Our question concerns HfSnSe3S (P3m1): which pressure yields a lattice parameter a of 3.6756 Å within 0.0030 Å? We proceed by running PET-OMat-S+D3(BJ) calculations in UPET 0.3.1. Calculations are available only at 0, 1.5, 3 and 4.5 GPa, so the answer has to be one of these settings.

At 0 GPa, the starting point, the result is 3.7425 Å.

The value so far is too high. Since pressure usually shortens the lattice parameters, the next setting to try is 3 GPa, which gives 3.6969 Å.

From a straight line through the two latest points, the target should lie at roughly 4.4 GPa. A run at 4.5 GPa, the nearest setting to this, yields 3.6755 Å.

We have thus reached 3.6756 Å within the tolerance, and the search finishes here.